Finding the strain along [0001] under uniaxial stress that gives PbTe (NiAs type) a desired volume per atom

Using MACE with MACE-MPA-0, we looked for the strain along [0001] under uniaxial stress at which PbTe (NiAs type) attains a volume per atom of 35.898 Å³, accepting results within 0.020 Å³. Runs are available at -2, -1, 0, +1 and +2 % and at no other settings.

The first run, at 0 %, gives 35.784 Å³. The value so far is too low. Since stretching a crystal usually gives it more volume, the next run moved to +1 %, which gave 35.905 Å³. That result lies within the tolerance, and no further runs were needed. The search took two runs in total. For exactly 35.898 Å³, interpolating between the runs gives a setting of about +0.94 %.